For LiI (rock salt), the pressure giving a mean nearest-neighbour distance of 2.890 Å, with a tolerance of 0.006 Å, was searched for. The calculations were carried out at the r2SCAN level using VASP. For this search, computations are limited to the settings 0, 1, 2, 3 and 4 GPa.

Initially, 0 GPa was used, and 2.997 Å was obtained. So far the result is too high. It is known that pressure usually brings the atoms closer together. Accordingly, 1 GPa is chosen as the next setting, and 2.957 Å is obtained. The last two results, joined by a straight line, place the target at about 2.7 GPa. At 3 GPa, the nearest setting available, 2.892 Å was obtained. This lies within the tolerance, and the search is ended.

A record of the runs, in the order in which they were made, is given below.

| pressure (GPa) | mean nearest-neighbour distance (Å) |
|---|---|
| 0 | 2.997 |
| 1 | 2.957 |
| 3 | 2.892 |